Finding the right share of Ga replaced by Al for a chosen volume per atom in Ga4Sb3P (Amm2)

We want the share of Ga replaced by Al at which Ga4Sb3P (Amm2) has a volume per atom of 26.9 Å³, to within 0.1 Å³, and we find it with PBEsol calculations in VASP. Results can be obtained for 0, 25, 50 and 75 % and nothing in between.

At 0 %, the first calculation comes out at 26.3 Å³. The opening run sat at one end of the range of settings, and its value was too low. With only one direction left to explore, we move to 25 %, which produces 26.5 Å³. A linear estimate from the last two runs points to about 75 %. The nearest setting we can use is 75 %, and it gives 26.9 Å³. With this result inside the tolerance, the search is complete after three runs.